## Finding the strain along [100] under uniaxial stress that gives Ti2AlGa (Pmm2) a desired density

For Ti2AlGa (Pmm2), we searched for the strain along [100] under uniaxial stress that brings the density to 5.259 g/cm³, allowing a deviation of 0.005 g/cm³, using LDA as implemented in GPAW 26.7.0. Runs are available at -1.5, 0, +1.5 and +3 % and at no other settings.

At 0 %, the starting point, the result is 5.328 g/cm³. The value so far is too high. Since stretching a crystal usually lowers its density, the next run moved to +3 %, which gave 5.262 g/cm³. This is within the tolerance of the target value, so the search ends here after two runs.